At which biaxial strain in the (010) plane does the mean nearest-neighbour distance of Cr3Ru3P2 (Pm) come to 2.3414 Å, within 0.0020 Å? I tried to answer this with PBEsol calculations in VASP. The settings available to me were limited to -1, 0, +1 and +2 %.

My first run, at 0 %, gives 2.3289 Å. So far the value was too low. It is well established that stretching a crystal usually moves its atoms apart, so the next setting to try was +1 %, and it gave 2.3426 Å. This falls within the tolerance, and I stopped there.